### Picking a crystal by effective hole mass from crystals of space group Imm2

Among 13 crystals of space group Imm2, I want the one whose effective hole mass comes to 0.209 mₑ within 0.010 mₑ. The effective hole mass is calculated with LDA in VASP, candidate by candidate. For each candidate the minimum direct gap is already known from earlier calculations, as follows.

```
candidate    minimum direct gap (eV)
Y4Te4SeS                       0.778
Zn3Cd2Te4Se                    0.743
Al4GaP5                        1.457
ZnCd2Te2Se                     0.542
Zn3Be2Te4Se                    1.545
Cd4PbSe5                       1.404
MgZn2Te3                       1.554
Al2GaSb2As                     0.523
Li2Bi2Se3S                     0.618
MgZn2S3                        2.465
Na2Bi2Se3S                     0.684
Al3As2P                        1.451
Al3SbAsP                       1.104
```

I go by a trend from earlier results for crystals of space group Imm2: the ones with a larger minimum direct gap mostly also have a larger effective hole mass.

1. I begin with ZnCd2Te2Se and get 0.134 mₑ.
2. That is below the target. I move to a larger minimum direct gap and take Li2Bi2Se3S (0.618 eV), which gives 0.124 mₑ.
3. The result for Li2Bi2Se3S moved away from the target, against the rule of thumb, so minimum direct gap is not all that counts. I carry on. Since the value is too low, I pick Na2Bi2Se3S, whose minimum direct gap is larger at 0.684 eV. Result: 0.117 mₑ.
4. For Na2Bi2Se3S the value went the wrong way despite its minimum direct gap, so the rule of thumb does not hold every time. The search continues. Since the value is too low, I pick Y4Te4SeS, whose minimum direct gap is larger at 0.778 eV. Result: 0.207 mₑ.

This is the crystal I was looking for, and the search ends after four runs.